The aim is to find, among 11 crystals that contain cadmium, one with a transverse speed of sound of 4.05 km/s, within a tolerance of 0.08 km/s. The calculations use PBEsol in VASP and are done one candidate at a time.

Earlier calculations provide the volume per atom for all candidates. They are collected here.

\begin{tabular}{lr}
\hline
candidate & volume per atom (Å³) \\
\hline
Zn3CdHgS5 (R3m) & 21.474 \\
ZnAl4CdO8 (F-43m) & 10.048 \\
In2CdSe4 (I-4) & 28.219 \\
Cd3Sb2 (Pn-3m) & 30.147 \\
CdFeO2 (P4/mmm) & 11.480 \\
Mg2ZnCdO4 (R-3m) & 10.347 \\
Zn3CdTe4 (P-43m) & 29.484 \\
MgZnCd2O4 (Pm) & 13.778 \\
Cd2SiGeAs4 (I-4) & 24.412 \\
Cd6Te5S (P31m) & 32.457 \\
Y3CdN (Pm-3m) & 21.673 \\
\hline
\end{tabular}

Among crystals that contain cadmium, a larger volume per atom has mostly gone with a lower transverse speed of sound in earlier results. We use this to pick the next candidate.

For the first candidate, CdFeO2, the transverse speed of sound comes out as 2.43 km/s. Too low. Moving to a smaller volume per atom, the search takes ZnAl4CdO8, at 10.048 Å³, which returns 4.09 km/s. This is the crystal we were looking for, and the search ends here.